Here the search runs over 11 crystals of three elements: the aim is a transverse speed of sound of 3.011 km/s, within 0.050 km/s, and each candidate is calculated on its own with MACE-MPA-0 in MACE. What we do know beforehand is the mean atomic mass of every candidate, as follows.

```
candidate	structure	mean atomic mass (u)
CoAuSn8	C222	121
LuAl3O6	R3	35
Al2AgAu	Pm	90
Li3Cu5O4	C2	34
InBP2	P3m1	47
Ni12PdPt2	C2/m	80
NiAg2Ru	R3m	94
Mn2FeGe	F-43m	60
CdAl2O4	R3m	33
Ga2AsP	R3m	61
Hf3TiGe4	Cmmm	109
```

The choice is guided by what earlier results show for crystals of three elements: those with a higher mean atomic mass mostly have a lower transverse speed of sound. Beginning with NiAg2Ru, we obtain a transverse speed of sound of 2.151 km/s. Too low, so we turn to a lower mean atomic mass, choosing Mn2FeGe (60 u), which gives 2.903 km/s. The result falls short, pointing to a crystal with a lower mean atomic mass. We take InBP2, at 47 u, and obtain 2.346 km/s. The result for InBP2 is further from the target than before, against the rule of thumb, which means the mean atomic mass does not tell the whole story. The search goes on regardless. To bring the value up, the next choice has a lower mean atomic mass: Li3Cu5O4, at 34 u, giving 1.865 km/s. The result for Li3Cu5O4 moved away from the target, against the rule of thumb, so the mean atomic mass is not all that counts. The search goes on. Since the value is below the target, a crystal with a lower mean atomic mass comes next. CdAl2O4, whose mean atomic mass is 33 u, yields 3.001 km/s. This crystal is the one the search set out to find.